Here the task is to pick, out of 8 crystals of space group I4mm that contain antimony, one whose formation energy is 0.2323 eV/atom, within 0.0060 eV/atom. Each candidate is run separately with rVV10 in VASP 6.6.1.

For each candidate, the volume per atom is available from earlier calculations:

```
candidate  volume per atom (Å³)
In4BiSb3                 30.995
Al4BiSb3                 28.721
CdPtSb3                  26.025
Ga4BiSb3                 27.432
CdAgSb3                  27.369
CdPdSb3                  25.615
CdAuSb3                  27.710
CdNiSb3                  25.556
```

For crystals of space group I4mm that contain antimony, earlier results suggest that a larger volume per atom usually comes with a lower formation energy, so the choice follows that trend.

First up is CdPdSb3, which gives 0.0524 eV/atom. With the last result too low, CdNiSb3 follows (volume per atom 25.556 Å³, which is smaller), and it gives 0.2321 eV/atom. It falls within the tolerance, so the crystal has been found.